This search looks for the share of Nb replaced by Zr that brings the formation energy of TaNbN (P31m) to -1.1841 eV/atom, to within 0.0080 eV/atom, using r2SCAN calculations in VASP. Only the settings 0, 33.3, 66.7 and 100 % are supported for runs.

The search starts at 100 %, where the result is -1.2261 eV/atom. With the first run at an end of the range and its value too low, only one direction is left to explore. The workflow continues with 33.3 %: -1.1301 eV/atom.

A straight line through the last two runs reaches the target at about 71 %. The nearest available setting is 66.7 %, which gives -1.1845 eV/atom. The target of -1.1841 eV/atom is met within the tolerance after three runs.